# Finding the share of As replaced by P that gives AlAs (zinc blende) the wanted static permittivity

Our goal here: a static permittivity of 11.21 for AlAs (zinc blende), within 0.06, by choosing the right share of As replaced by P. All runs are done with PBE in VASP. You can pick from 0, 25, 75 and 100 %, and no other settings are possible for the runs.

Starting at 100 %, we obtain 10.41. The first run, at the outermost setting, gave a value that is too low. With that, the search can only move in one direction. Next comes 75 %, with a result of 10.67. Fitting a straight line to the last two points gives about 23 %. The closest setting we can use is 25 %, with a result of 11.25. That is close enough to 11.21, and the search ends after three runs.